We searched 12 crystals that contain sodium for a maximum zone-centre phonon frequency without LO shift of 725 cm⁻¹ within 20 cm⁻¹, running PBEsol in the unnamed plane-wave code on one candidate at a time.

Earlier calculations had given the bulk modulus for every candidate, as listed below.

```
candidate  structure  bulk modulus (GPa)
BaNaTi2O6     P4/mmm              168.93
NaAuPb          Fmmm               41.82
NaZnP         P6_3mc               41.78
ThNaCuS3        Cmcm               38.23
KNa2AgO2        I4mm               39.96
K2Na3Cl5      I4/mmm               21.32
Na4PdPt         R-3m               22.43
BaNaTa2O6     P4/mmm              199.89
NaLiAl2O4     C222_1               84.92
KNaGa2Te4       I422               22.85
NaScZn4N4       P2/m              131.13
NaInS2        Pna2_1               32.45
```

We relied on a trend seen earlier for crystals that contain sodium, where those with a higher bulk modulus mostly also had a higher maximum zone-centre phonon frequency without LO shift.

The first candidate was ThNaCuS3, with a maximum zone-centre phonon frequency without LO shift of 318 cm⁻¹. The result was below the target, so NaScZn4N4 came next, at a higher bulk modulus of 131.13 GPa. It gave 585 cm⁻¹. From a straight line through the two latest results, the target lay near a bulk modulus of 179.84 GPa. We took BaNaTi2O6, at 168.93 GPa, and obtained 713 cm⁻¹. This was the crystal being looked for, and the search ended there.